### Adjusting the electron affinity of Cd4SeS3 (P3m1) by varying the thickness of a film with (11-20) faces

For Cd4SeS3 (P3m1), the thickness of a film with (11-20) faces is to be found at which the electron affinity comes to 3.5 eV ± 0.1 eV. Each setting is calculated with AM05 in SIESTA 5.4.2. The geometries come from a prior relaxation with PBE, a method other than the one used for the properties. Within this protocol, a run can be made at each of 4.2, 6.4, 8.5 and 10.6 Å, and at no setting outside this list.

A first calculation at 6.4 Å returns 3.9 eV.

This is too high. One run does not show which way to move, so a second run is made at 4.2 Å. It gives 3.5 eV. The result lies close enough to the target of 3.5 eV, and the search stops after two runs.